To find the pressure at which the lattice parameter c of Sb2Te3 (R-3m) comes to 28.909 Å within 0.100 Å, we ran r2SCAN+D3(BJ) calculations in VASP. Only the settings 0, 2, 4, 6 and 8 GPa were available for the runs.

A first run was made at 0 GPa and gave 30.912 Å. Because pressure usually shortens the lattice parameters and the last result was too high, the next setting followed directly: 4 GPa. Its run gave 29.444 Å. A linear estimate from the last two runs gave about 5.5 GPa. At 6 GPa, the nearest available setting, the result was 29.103 Å. The last two runs, joined by a straight line, pointed to about 7.1 GPa. The next run was at 8 GPa, the nearest available setting, and gave 28.857 Å. With that, the target was met and the search was closed.